**Choosing the shear strain between [0001] and [1-100] that gives Ru (hcp) a wanted maximum zone-centre phonon frequency without LO shift**

The question here is at which shear strain between [0001] and [1-100] the maximum zone-centre phonon frequency without LO shift of Ru (hcp) reaches 202.8 cm⁻¹, within 0.5 cm⁻¹, and we answer it with MACE-MPA-0 calculations in MACE 0.3.16. What we have to work with is a fixed set of settings, namely 0, +1.12, +2.25 and +3.38 %.

We start at 0 %, which gives 200.5 cm⁻¹.

An extreme setting was tried first, and its value is too low. The search therefore moves to the remaining side, starting with +1.12 %, which yields 202.6 cm⁻¹.

That is within the tolerance of the target, so the search stops here.